### Matching a target shear modulus within crystals of three elements

The search covers 13 crystals of three elements for a shear modulus of 68 GPa, within 6 GPa. Each candidate is run separately with PET-OMat-S in UPET.

Each candidate's mean nearest-neighbour distance, taken from earlier calculations:

| candidate | structure | mean nearest-neighbour distance (Å) |
|---|---|---|
| CuAuI2 | P3m1 | 2.66 |
| MnCrSi2 | Pmn2_1 | 2.32 |
| Mg3ZnSi2 | Pn-3m | 2.71 |
| FeNiGe2 | P6/mmm | 2.47 |
| TlIr2Sn2 | P-3m1 | 2.74 |
| HfNiF6 | Fm-3m | 2.00 |
| VMo3N2 | C2/m | 2.05 |
| ZrHf4C5 | I4/mmm | 2.32 |
| Ti3NbCo12 | Cmmm | 2.52 |
| Hf6TaSi7 | C2/m | 2.64 |
| TaNb2C3 | C2/c | 2.23 |
| MgZnSe2 | I-42d | 2.52 |
| Ni2Cu2Rh | I4/mmm | 2.50 |

Earlier results for crystals of three elements show that a larger mean nearest-neighbour distance mostly goes with a lower shear modulus, which guides the choice. First up is VMo3N2, at 122 GPa. This is too high. The next candidate should have a larger mean nearest-neighbour distance. ZrHf4C5, at 2.32 Å, gives 165 GPa. Against the rule of thumb, ZrHf4C5 lands further from the target. The mean nearest-neighbour distance alone does not decide the result, and the search continues. To come down, the next choice is TlIr2Sn2, whose mean nearest-neighbour distance of 2.74 Å is larger. It gives 31 GPa. Linear estimate: a mean nearest-neighbour distance of about 2.62 Å. Nearest remaining candidate Hf6TaSi7 (2.64 Å), result 40 GPa. Since the result falls short of the target, the next candidate is chosen with a smaller mean nearest-neighbour distance. This is Ni2Cu2Rh, with a mean nearest-neighbour distance of 2.50 Å, and its calculation yields 64 GPa. This crystal is the one the search was looking for.